**Finding a crystal of a chosen maximum zone-centre phonon frequency without LO shift among crystals of three elements**

Among 13 crystals of three elements, one with a maximum zone-centre phonon frequency without LO shift of 444 cm⁻¹, within 30 cm⁻¹, is to be found. Candidates are calculated one at a time with PET-OMat-S in UPET.

Earlier calculations give the following values of mean nearest-neighbour distance for the candidates.

| candidate | mean nearest-neighbour distance (Å) |
|---|---|
| Si7Ge4Sn3 (Cm) | 2.45 |
| EuSiN2 (P3m1) | 1.89 |
| CsZrCl3 (P6_3/mmc) | 2.87 |
| CoCuSn2 (Pmn2_1) | 2.61 |
| AlGa5N6 (Cm) | 1.94 |
| SrCaH4 (Pmn2_1) | 2.36 |
| Ta2MoO8 (Cmm2) | 1.89 |
| In2AsP (R-3m) | 2.80 |
| Al3RhIr2 (P4/mmm) | 2.60 |
| Ca3SbN (Pm-3m) | 2.64 |
| PdWS4 (Imma) | 2.41 |
| TaCrP8 (C2) | 2.25 |
| ZrCu2Si2 (I4/mmm) | 2.44 |

Previous results for crystals of three elements indicate that a larger mean nearest-neighbour distance mostly comes with a lower maximum zone-centre phonon frequency without LO shift. Candidates were chosen with this in mind. The search starts with Al3RhIr2, for which a maximum zone-centre phonon frequency without LO shift of 398 cm⁻¹ is obtained. The result is too low, so a crystal with a smaller mean nearest-neighbour distance is taken next: Si7Ge4Sn3, with 2.45 Å. It gives 459 cm⁻¹. With 459 cm⁻¹, Si7Ge4Sn3 meets the target. This took two runs.